It was to be found at which biaxial strain in the (0001) plane the mean nearest-neighbour distance of Sc2TiAgN4 (P-6m2) comes to 2.0287 Å, within 0.0007 Å. For this, calculations were run with PBEsol in VASP. Calculations are restricted to the settings -1.5, -1, -0.5 and 0 %, and no others can be run.

The search was started at 0 %, where 2.0434 Å was obtained.

It is known that stretching a crystal usually moves its atoms apart. With the current value too high, the search was therefore moved to -0.5 %, where 2.0385 Å was found.

By a linear estimate through the last two runs, about -1.50 % would be needed. At -1.5 %, the nearest setting available, 2.0288 Å was obtained.

With this result the target of 2.0287 Å is reached within the tolerance, and the search was ended after three runs.